**Target effective hole mass: a search through crystals that contain arsenic**

The question is which of 8 crystals that contain arsenic has an effective hole mass of 0.14 mₑ, within 0.01 mₑ. The effective hole mass is calculated with AM05 in SIESTA, one candidate at a time. The calculations used structures relaxed earlier with r2SCAN.

The following table gives the band gap of the candidates. These values come from earlier calculations.

| candidate | structure | band gap (eV) |
|---|---|---|
| Al4GaAsP4 | R3m | 1.358 |
| Ga2InAsP2 | Cc | 0.983 |
| GaAlAs2 | Pmc2_1 | 1.157 |
| In3AsP2 | Cc | 0.389 |
| BaHfAs2O8 | P-3m1 | 3.817 |
| GaIn5As2P4 | P1 | 0.463 |
| GaIn2AsP2 | Cc | 0.633 |
| ScAlGaInAs4 | Pm | 0.696 |

Guide for the search: earlier results for crystals that contain arsenic. In these, the effective hole mass is mostly larger where the band gap is larger.

Run 1: GaIn5As2P4. Result: 0.10 mₑ. Since the value is too low, GaIn2AsP2 follows. Its band gap of 0.633 eV is larger. The calculation gives 0.12 mₑ. Too low. The next pick is ScAlGaInAs4, whose band gap is larger, at 0.696 eV. It gives 0.14 mₑ. The condition is fulfilled by this crystal. No further candidates are examined.